## Tuning the volume per atom of Ti2AlCuO6 (R3) by biaxial strain in the (0001) plane

This study addressed the biaxial strain in the (0001) plane required for a volume per atom of 9.533 Å³ in Ti2AlCuO6 (R3), within 0.010 Å³. The volume per atom was calculated with PET-MAD-S 1.6 using UPET 0.3.1. Only the settings -2.25, -1.5, -0.75 and 0 % were available for the calculations.

The search began at 0 %, which gave 9.792 Å³.

The result was too high, so the next setting was taken on the side indicated by the relation that stretching a crystal usually gives it more volume. −0.75 % was then calculated, giving 9.702 Å³.

A straight line through the last two runs reached the target at about −2.16 %. The nearest available setting, −2.25 %, gave 9.530 Å³.

With this value within the tolerance, the search ended.